Effective electron mass among crystals that contain hafnium

We calculate the effective electron mass of 12 crystals that contain hafnium one after the other with PBE in SIESTA, until a value lies within 0.030 mₑ of 1.122 mₑ. Earlier calculations already provide the minimum direct gap for each candidate. These values are:

```
candidate            minimum direct gap (eV)
HfGeO4 (P-42_1m)                        1.91
Hf2SiGeO8 (I-4)                         4.32
Zr3HfO8 (P1)                            3.64
ZrHf3O8 (P-4m2)                         4.24
HfAl2PbO6 (Imm2)                        3.38
Na2HfZnO4 (C2/m)                        3.25
Sr2HfSnO6 (Fm-3m)                       3.52
Sr3HfTi2O9 (P4/mmm)                     2.11
K2MgHfO4 (C2/m)                         3.82
Hf2SiSnO8 (I-4m2)                       3.11
ZrHfSnO6 (P3m1)                         2.94
CaHfAl2O6 (R32)                         3.85
```

The search draws on a trend seen earlier for crystals that contain hafnium: a larger minimum direct gap mostly comes with a larger effective electron mass.

We start with K2MgHfO4: 0.812 mₑ. Since the value is below the target, the next candidate has a larger minimum direct gap: Hf2SiGeO8 at 4.32 eV, giving 1.136 mₑ. With this result the crystal in question is found, after two runs.